At which share of Ir replaced by Pt does the net spin moment per atom of NiIr4 (R-3m) come to 0.059 μB, within 0.003 μB? This is answered with calculations in the unnamed code, using PBEsol. The only settings that can be computed are 0, 37.5, 50, 87.5 and 100 %.

A first calculation at 87.5 % yields 0.217 μB. The value so far is too high. The direction of change is not yet known. A run at 100 % is made to find it. It gives 0.281 μB. Drawing a straight line through the last two results gives about 57 % for the target. The nearest setting available is 50 %. It yields 0.057 μB. This is within the tolerance of the target. The search stops here.